### A screen of crystals of space group Imm2 for a chosen band gap

Here the aim was a band gap of 3.103 eV, within 0.100 eV, among 16 crystals of space group Imm2. Each candidate was calculated in turn at the GLLB-SC level in GPAW 26.7.0. Structural relaxation had been carried out beforehand with PBE. Known values of the mean atomic mass for all candidates are given in the following table.

\begin{tabular}{lr}
\hline
candidate & mean atomic mass (u) \\
\hline
Zr2HfGeO8 & 46.8 \\
GaIn2AsP2 & 72.7 \\
Hf3Si3N8 & 52.3 \\
ZnCd2SeS2 & 72.2 \\
AlGa4P5 & 46.1 \\
Zn3Se2S & 64.4 \\
AlGa2N3 & 34.7 \\
Be3CdHgSe5 & 73.5 \\
SnPb2Te2Se & 144.5 \\
BeCd2Se2S & 70.6 \\
Al3Ga2As5 & 59.5 \\
ZnCd2TeS2 & 80.3 \\
SiGe5 & 65.2 \\
AlGa2As3 & 65.2 \\
Si5Ge & 35.5 \\
AlGa2P3 & 43.2 \\
\hline
\end{tabular}

The choice of the next candidate was based on earlier results for crystals of space group Imm2, in which a higher mean atomic mass mostly accompanies a smaller band gap.

We began with Be3CdHgSe5, whose band gap comes out as 2.112 eV. Being too low, the value calls for a lower mean atomic mass. For Hf3Si3N8, with 52.3 u, the result is 3.038 eV. The search among crystals stopped here, with the sought crystal identified after two runs.